Among 13 films with (11-20) faces, which has an electron affinity of 4.18 eV? We accept a deviation of 0.08 eV. The electron affinity comes from HSE06 calculations in VASP 6.6.1, one candidate at a time. The geometries come from an earlier relaxation with PBEsol.

Each candidate's band gap, taken from earlier calculations:

```
candidate           crystal structure                     film  band gap (eV)
PbTe(11-20)                         –  11 Å, Pb at the surface          0.172
Y2Al5In3N10(11-20)                  –    8 Å, Y at the surface          2.410
Ge2TeSe(11-20)                    R3m                   10.1 Å          0.941
Ga3SbAs2(11-20)                  P3m1                    4.1 Å          1.986
Mg3Te2S(11-20)                  P-3m1                    8.0 Å          1.874
BN(11-20)                    wurtzite                    6.4 Å          5.034
Zn3SeS2(11-20)                   P3m1                    7.7 Å          3.460
KNaZn2P2(11-20)                     –   8 Å, Na at the surface          2.224
MgSnCS(11-20)                     R3m                    3.8 Å          1.631
BaNiO3(11-20)                  P6_3mc                    5.6 Å          3.038
VGaC2(11-20)                   P6_3mc                    8.2 Å          1.088
YScAlN3(11-20)                   P3m1                    8.0 Å          1.709
AlBN2(11-20)                     P3m1                    4.3 Å          3.119
```

For films with (11-20) faces, earlier results show that a larger band gap mostly goes with a smaller electron affinity. This guides the choice. First comes Ge2TeSe(11-20), with a result of 4.09 eV. That is too low. So we take a crystal with a smaller band gap: PbTe(11-20), at 0.172 eV. It gives 4.23 eV. The target was 4.18 eV, and this crystal meets it. We stop after two runs.